We look for a longitudinal speed of sound of 3.657 km/s, within 0.100 km/s, among 12 crystals that contain indium. Each candidate is calculated in turn with PET-OMat-S in UPET 0.3.1. Below, the candidates are listed with their known mean atomic masses.

```
candidate,structure,mean atomic mass (u)
Al2InBAs4,P3m1,59.91
ScAlIn2N4,Pm,44.70
AlIn5Sb3As3,P3m1,99.26
Ga2In2As3N,Pm,75.98
InCd2CuS4,I-42m,66.43
Al3Ga3In2N8,Pm,39.49
AlGaInAs3,Pm,72.72
Al2In2SbAsP2,Pmm2,67.78
In4SbAsP2,P-4m2,89.74
LaInGe,P-6m2,108.79
Sc2InN3,I4/mmm,41.13
ScInN2,I-42d,46.95
```

For crystals that contain indium, earlier results suggest that mean atomic mass and longitudinal speed of sound move in opposite directions: a higher mean atomic mass usually means a lower longitudinal speed of sound. This is how the candidates are chosen.

The first candidate is Ga2In2As3N, with a longitudinal speed of sound of 4.317 km/s. Since the value lies above the target, we take In4SbAsP2, whose mean atomic mass is higher at 89.74 u. Its result is 4.002 km/s. A linear estimate through the last two points gives a mean atomic mass of about 104.81 u. The remaining crystal closest to that is LaInGe, at 108.79 u. It comes out at 3.594 km/s. So this crystal meets the target 3.657 km/s, and no further candidates need to be checked.